At which biaxial strain in the (100) plane does the density of ScGaInN3 (Cm) reach 5.442 g/cm³, within 0.009 g/cm³? Calculations with PBEsol in Quantum ESPRESSO answer this. Calculations are available only at the following settings: -1.6, -0.8, 0, +0.8 and +1.6 %.

We start at 0 % and obtain 5.536 g/cm³. The value so far is too high. Since stretching a crystal usually lowers its density, the next setting should lie on the side this indicates, so we try +0.8 %. It gives 5.490 g/cm³.

If we draw a straight line through the last two results, it meets the target near +1.63 %. We run at +1.6 %, the closest setting available, and obtain 5.444 g/cm³. This is within the tolerance of the target, so the search ends here.